At which share of Cd replaced by Be does the maximum gap near the Fermi level of CdSe (wurtzite) come to 1.795 eV, within 0.009 eV? The question is addressed by calculations with HSE06, carried out in VASP 6.6.1. Because the runs were restricted to 0, 5.56, 12.5 and 25 %, intermediate settings are not considered here.

At 25 %, the initial calculation yields 1.821 eV. Because the opening run at the extreme end of the range already produced a value above the target, the search could move in one direction only. At 5.56 % the result was 1.645 eV. Between 5.56 % and 25 % the value passes the target, so the calculation continues at 12.5 %, giving 1.775 eV. The target 1.795 eV falls between the results for 12.5 % and 25 %, which are adjacent settings. Both miss the tolerance. Closest: 12.5 %, at 1.775 eV. A straight line between the two results crosses the target near 17.9 %.